**Searching crystals that contain tin for a target c-axis thermal expansion coefficient at 300 K**

This memo tracks a search through 12 crystals that contain tin for a c-axis thermal expansion coefficient at 300 K of 43 ×10⁻⁶/K, within 1 ×10⁻⁶/K. Each candidate is run separately with PET-OMAD-S in UPET. The Debye temperature for each candidate is already known from earlier calculations:

```
candidate,structure,elastic Debye temperature (K)
Cd3SnS4,P4/mmm,280
Si3Sn,P3m1,367
HfSnSe,P4/nmm,272
SiGe2Sn,P-4m2,276
SiSn,P3m1,274
SnPbTe2,R-3m,178
SnTe,R3m,191
Ti2Sn,P6_3/mmc,360
NaSnP,P6_3mc,245
SnPb2SeS2,P-3m1,209
KSnAs,P6_3mc,202
K2HgSnTe4,I-42m,128
```

Earlier results for crystals that contain tin show that a higher Debye temperature mostly goes with a smaller c-axis thermal expansion coefficient at 300 K. We use that to guide the choice.

For the first candidate, Ti2Sn, the c-axis thermal expansion coefficient at 300 K is 17 ×10⁻⁶/K.

We fell short, so the next pick has a lower Debye temperature. That is Cd3SnS4, with 280 K, giving 18 ×10⁻⁶/K.

Since the value is too low, we try SnPb2SeS2, which has a lower Debye temperature of 209 K. Result: 43 ×10⁻⁶/K.

The search is done, since this crystal is the match. Total: three runs.